Calculations with Quantum ESPRESSO, using PBEsol, are employed to determine the biaxial strain in the (100) plane at which the volume per atom of ZnCdCl4 (I-4) equals 27.43 Å³ to within 0.01 Å³. Calculations are, however, available only at -1.5, -1, -0.5 and 0 %, so the answer must be drawn from these settings alone.

The calculation at 0 % returns 27.72 Å³.
Because stretching a crystal usually gives it more volume, a value that is too high indicates which side of the range to explore. The next run, at −0.5 %, yields 27.63 Å³.
Drawing a straight line through the two most recent results, one expects the target at roughly −1.61 %. At −1.5 %, the nearest available setting, the value is 27.43 Å³.
The target of 27.43 Å³ is thereby met to within the tolerance, and the search stops here.